## Looking for the right formation energy among crystals of space group P-3m1

Out of 9 crystals of space group P-3m1, which one has a formation energy of −0.50 eV/atom, within 0.08 eV/atom? We calculate formation energy one candidate at a time with LDA in VASP 6.6.1. Earlier calculations give us the volume per atom for each candidate, listed here:

| candidate | volume per atom (Å³) |
|---|---|
| Ca2CdO3 | 12.839 |
| Al3Pd2 | 15.464 |
| Pb2Bi2Se5 | 27.471 |
| Sc2AlN3 | 10.003 |
| CoAgSb2 | 18.968 |
| SiSnS4 | 45.719 |
| Al2Ge2Te5 | 25.774 |
| CoAuSn2 | 18.515 |
| Y3Mg2Tl | 25.249 |

Earlier results for crystals of space group P-3m1 show that those with a larger volume per atom mostly have a higher formation energy. We can use that to guide the choice. We begin with SiSnS4 and get a formation energy of 0.21 eV/atom. The value being too high, the search turns to Pb2Bi2Se5, which has a smaller volume per atom (27.471 Å³). Its calculated value is −0.45 eV/atom. So the search stops here: this crystal is the one, found after two runs.